Which pressure brings the density of CaZrI2O2 (P4mm) to 5.56 g/cm³, give or take 0.02 g/cm³? The answer comes from MACE-MPA-0+D3(BJ) calculations in MACE 0.3.16. Results are available for 0, 0.5, 1 and 2 GPa, and nowhere in between.

First, at 0 GPa: 5.22 g/cm³. It is known that pressure raises the density. With the current value too low, the next setting is 0.5 GPa, and it gives 5.33 g/cm³. Following a straight line through the last two points, the target should be reached near 1.55 GPa. At 2 GPa, the closest available setting, the result is 5.55 g/cm³. That result is close enough to 5.56 g/cm³, and the search stops after three runs.